Which of 14 crystals that contain arsenic has an elastic constant C13 of 90 GPa within 3 GPa? To answer this, the elastic constant C13 was calculated candidate by candidate using PBE in VASP. Values of the volume per atom from earlier calculations are collected below for all candidates.

```json
[
  {"candidate": "GaIn2Sb2As (P3m1)", "volume per atom (Å³)": 32.071},
  {"candidate": "B4SbAs2P (P-42m)", "volume per atom (Å³)": 14.414},
  {"candidate": "Ga3AsPN (P3m1)", "volume per atom (Å³)": 18.668},
  {"candidate": "Ga2In3Sb2As3 (R3m)", "volume per atom (Å³)": 29.899},
  {"candidate": "TiAs (P6_3/mmc)", "volume per atom (Å³)": 17.456},
  {"candidate": "NbAs (I4_1md)", "volume per atom (Å³)": 17.713},
  {"candidate": "Al3As2P (I-4m2)", "volume per atom (Å³)": 22.603},
  {"candidate": "NbAsO5 (P4/nmm)", "volume per atom (Å³)": 13.571},
  {"candidate": "Ni2SbAs (P-6m2)", "volume per atom (Å³)": 16.115},
  {"candidate": "ScAsO4 (I-4)", "volume per atom (Å³)": 23.099},
  {"candidate": "AlIn2As2P (I-4m2)", "volume per atom (Å³)": 26.377},
  {"candidate": "AlGaIn2As4 (P-42m)", "volume per atom (Å³)": 26.459},
  {"candidate": "InBAs2 (P-4m2)", "volume per atom (Å³)": 20.874},
  {"candidate": "Al4AsPS3 (P-6m2)", "volume per atom (Å³)": 19.688}
]
```

For crystals that contain arsenic, earlier results indicate that the elastic constant C13 tends to be lower when the volume per atom is larger. This was used to select the next candidate.

The search starts with AlIn2As2P, which gives 44 GPa. The value lies below the target. TiAs, whose volume per atom is smaller at 17.456 Å³, was calculated next and gives 90 GPa. The result matches the target of 90 GPa within the tolerance, so this is the crystal sought.